This search looks among 10 crystals that contain oxygen for one whose volume per atom is 11.723 Å³ within 0.200 Å³, calculating candidates one by one with rigid-ion Morse in LAMMPS. For each candidate, the mean atomic mass is already available, as shown in the following table.

| candidate | structure | mean atomic mass (u) |
|---|---|---|
| Si2GeSnO8 | P-1 | 31 |
| Sr3TiO5 | I4/mcm | 43 |
| SiGe2SnO8 | P2 | 35 |
| Ca2SiO4 | P2_1/c | 25 |
| BaSrO2 | P4/mmm | 64 |
| MgZn7O8 | Cm | 38 |
| CaSnO3 | I4/mcm | 41 |
| Li4Mg2SiGeO8 | Pm | 19 |
| ZrGe3O8 | P-4m2 | 36 |
| Ba2ZrSnO6 | I4/m | 58 |

Previous results for crystals that contain oxygen suggest that their volume per atom mostly rises with the mean atomic mass, being larger where the mean atomic mass is higher. This relation guided which candidates were tried.

The first candidate is Si2GeSnO8, whose volume per atom comes out as 9.454 Å³. The result is below the target, so CaSnO3, with a higher mean atomic mass of 41 u, is calculated next and gives 12.550 Å³. A linear estimate from the last two results places the target near a mean atomic mass of 38 u, so we take MgZn7O8, the closest remaining candidate at 38 u, which yields 11.682 Å³. Since this result lies within the tolerance, the crystal is the one sought, and no further candidates were needed.